This search aims to find which of 15 crystals of two elements reaches a mean nearest-neighbour distance of 2.694 Å, to within 0.030 Å. The calculations use PBEsol in VASP, one crystal after another.

What is known beforehand is the mean atomic mass of each crystal, listed in the table below.

\begin{tabular}{lrr}
\hline
candidate & structure & mean atomic mass (u) \\
\hline
Ge3P4 & P31c & 48.8 \\
PdRh5 & P-3m1 & 103.5 \\
EuSi2 & P4\_132 & 69.4 \\
CoS & rock salt & 45.5 \\
Mo2Si & P-62m & 73.3 \\
Ag2Bi & R-3m & 141.6 \\
FeRu & CsCl type & 78.5 \\
SrBr2 & fluorite & 82.5 \\
Al3Ag & P4/mmm & 47.2 \\
AuPb4 & Ccce & 205.2 \\
AgW4 & I4/mmm & 168.6 \\
Ni2Ge & P-62m & 63.3 \\
NbRu3 & P6\_3/mmc & 99.0 \\
ZrS & NiAs type & 61.6 \\
Ti2O3 & R-3c & 28.7 \\
\hline
\end{tabular}

The choice is guided by a trend seen in earlier results for crystals of two elements: those with a higher mean atomic mass mostly have a larger mean nearest-neighbour distance as well.

The calculation begins with PdRh5 and returns 2.661 Å.

Since the value is below the target, the search moves to a crystal with a higher mean atomic mass, namely AgW4 (168.6 u), which gives 2.698 Å.

With that, the target of 2.694 Å is met within the tolerance, and the search has found its crystal after two runs.